## Lattice parameter b of Si2Sn (Cm) as a function of share of Si replaced by Ge

This section determines the share of Si replaced by Ge for which the lattice parameter b of Si2Sn (Cm) is 4.1960 Å within 0.0050 Å. All runs use PBE+D3(BJ) in CP2K 2026.2. Runs are available at 0, 12.5, 62.5, 75 and 100 % and at no intermediate or further settings.

Starting at 75 %, the calculated value is 4.2086 Å. The value is above the target, and the direction of change is not yet known, so a second run is done at 100 %, giving 4.2548 Å.

A linear estimate from the last two results gives about 68 %. The closest setting that can be used is 62.5 %, and it gives 4.1956 Å. Since this is close enough to 4.1960 Å, the search is complete.